# A target lattice thermal conductivity at 300 K for BP (wurtzite) and the pressure that yields it

This search concerns BP (wurtzite). We want its lattice thermal conductivity at 300 K to come to 446.2 W/(m K), within 5.0 W/(m K), by choosing the pressure. Each setting is calculated with PET-OMat-S+D3(BJ) in UPET 0.3.1. Only a fixed set of settings is available. These are 0, 1.5, 3 and 6 GPa.

We begin with 0 GPa. This gives 420.5 W/(m K). The first run was made at an extreme setting. Its result was too low. That leaves only the settings on one side. The next choice is 3 GPa, which gives 470.9 W/(m K). A straight line through the last two runs reaches the target at about 1.5 GPa. The nearest available setting is 1.5 GPa. It gives 445.5 W/(m K). This value is close enough to the target. No further runs are needed.